### Mean nearest-neighbour distance of CoNiSi2 (Pmc2_1) as a function of biaxial strain in the (001) plane

The question is which biaxial strain in the (001) plane brings the mean nearest-neighbour distance of CoNiSi2 (Pmc2_1) to 2.2545 Å, with a tolerance of 0.0005 Å. It is answered with PBEsol calculations in VASP. Results can be obtained for -1, -0.5, 0, +0.5 and +1 %, and for no setting in between or beyond.

The search begins at 0 %, which gives 2.2564 Å. The value so far is too high. Since stretching a crystal usually moves its atoms apart, the next setting is −0.5 %, which gives 2.2542 Å. This meets the target within the tolerance. The search ends after two runs.